Selecting a crystal by effective hole mass from crystals that contain lead

This search looks for a crystal with an effective hole mass of 1.6 mₑ, within 0.1 mₑ, among 11 crystals that contain lead. Each candidate in turn gets a PBE calculation in SIESTA. The crystal structures come from a prior relaxation with PBEsol.

For each candidate, earlier calculations supply the minimum direct gap, shown in the table that follows.

\begin{tabular}{lrr}
\hline
candidate & structure & minimum direct gap (eV) \\
\hline
Ba3Nb2PbO9 & P-3m1 & 2.178 \\
Zn3PbS4 & R3m & 1.243 \\
TiSnPb2O6 & P2\_1/c & 1.545 \\
MgZr2PbO6 & Pmm2 & 3.276 \\
Pb5TeSe2S2 & I4mm & 0.431 \\
ZrHfSn2Pb4O12 & Amm2 & 2.300 \\
Si5Ge6Pb & C2 & 0.615 \\
CaZr2PbO6 & R3m & 3.858 \\
Sr2ZrPbO6 & Fm-3m & 2.637 \\
La2ZrPbO6 & R32 & 1.773 \\
Ba2WPbO6 & I4/m & 2.016 \\
\hline
\end{tabular}

The choice follows a trend in earlier results for crystals that contain lead: where the minimum direct gap is larger, the effective hole mass is mostly larger as well.

For the first candidate, Zn3PbS4, the calculation yields an effective hole mass of 0.6 mₑ.

To bring the result up toward the target, we choose a larger minimum direct gap: Sr2ZrPbO6 with 2.637 eV, giving 1.3 mₑ.

A straight line through the last two results puts the target at a minimum direct gap of about 3.234 eV. Of the remaining candidates, MgZr2PbO6 comes nearest (3.276 eV) and gives 1.6 mₑ.

That identifies the crystal in question, which ends the search after three runs.